Among 11 crystals of space group P-3m1, we search for one with a transverse speed of sound of 2.25 km/s within 0.10 km/s. Candidates are computed one by one using PBEsol in VASP. For each candidate, the mean nearest-neighbour distance from earlier calculations is shown below.

```
candidate,mean nearest-neighbour distance (Å)
PdPtTe4,2.6952
BaMg2Sb2,3.0071
Cd3Te2Se,2.9160
Sn3Te2S,3.0176
SrMg2As2,2.7701
CuIr,2.5813
Ti2NCl,2.2242
WMoN2,2.1664
BaCaLi2Sb2,2.9807
Si3C,2.0168
NaIrS2,2.5111
```

For crystals of space group P-3m1, earlier results show that a larger mean nearest-neighbour distance mostly goes with a lower transverse speed of sound. This trend guides the choice of the next candidate.

1. The first candidate, WMoN2, gives a transverse speed of sound of 4.41 km/s.
2. A larger mean nearest-neighbour distance is needed, and BaCaLi2Sb2 (2.9807 Å) is calculated next, returning 2.56 km/s.
3. Since the value is too high, Sn3Te2S is tried next, having a larger mean nearest-neighbour distance of 3.0176 Å. It yields 2.19 km/s.

This identifies the crystal sought, which concludes the search.